The task is to find, among 9 crystals of space group P3m1, one with a volume per atom of 7.12 Å³ ± 0.60 Å³. Candidates are calculated one after another with PBE in the unnamed code. Known values of the mean atomic mass for the candidates are as follows.

```
candidate  mean atomic mass (u)
BeCd2S3                    55.0
Al5BP6                     27.6
Al2GaP3                    36.1
GaInN2                     53.1
Mg5Te2                     53.8
SiGe3C4                    36.8
ZrH5                       16.0
Ga3As4Se                   73.5
Zn4BeO                     47.8
```

A guide for the search comes from earlier results for crystals of space group P3m1. Within this group, a higher mean atomic mass mostly goes with a larger volume per atom.

Candidate 1 is Al5BP6, giving 19.42 Å³.

The result lies above the target, which points to a lower mean atomic mass. The next candidate is ZrH5, with 16.0 u, and it gives 6.82 Å³.

With this the search is complete. This crystal meets the target of 7.12 Å³ within the tolerance.